We seek a crystal with a density of states near the Fermi level of 1.34 states/eV per atom, within 0.03 states/eV per atom, among 13 crystals that contain chromium. Each candidate is calculated in turn with WC, using GPAW.

The starting point is the volume per atom of each candidate, taken from earlier calculations. The table lists them.

\begin{tabular}{lrr}
\hline
candidate & structure & volume per atom (Å³) \\
\hline
CrSi2 & fluorite & 14.72 \\
Ti2CrSi6 & C222 & 13.17 \\
CrFe3 & P-6m2 & 10.34 \\
YCrGe3 & P6\_3/mmc & 17.54 \\
Nb2CrSi6 & C222 & 13.65 \\
ZrCr2 & cubic Laves & 14.66 \\
Ta2CrSi6 & C222 & 13.65 \\
CrFe3 & P4/mmm & 11.06 \\
Cr3GaN & Pm-3m & 10.88 \\
CrB2 & P6/mmm & 7.47 \\
LaCrGe3 & P6\_3/mmc & 18.51 \\
CrFe3 & R-3m & 11.01 \\
CrAlFe2 & Heusler & 11.10 \\
\hline
\end{tabular}

For crystals that contain chromium, the density of states near the Fermi level has mostly decreased as the volume per atom increased in earlier results. The choice of the next candidate follows this pattern.

The calculation begins with LaCrGe3 and yields 0.35 states/eV per atom.

The result is below the target. Moving to a smaller volume per atom leads to CrFe3 (P-6m2), whose volume per atom is 10.34 Å³. The calculation gives 1.34 states/eV per atom.

With this result the sought crystal is found. The search is complete.